The pressure at which the longitudinal speed of sound of NiSi2 (fluorite) reaches 7.3 km/s within 0.1 km/s is sought. It is determined by PBEsol calculations with VASP 6.6.1. The settings available for runs are limited to 0, 4, 8, 12 and 16 GPa.

At 0 GPa, a value of 6.8 km/s is obtained.

The opening run at the outermost setting gave too low a value. The search was accordingly continued on the only side left, with 8 GPa, for which 7.3 km/s was obtained.

The target of 7.3 km/s is thus met within the tolerance, and the search is concluded after two runs.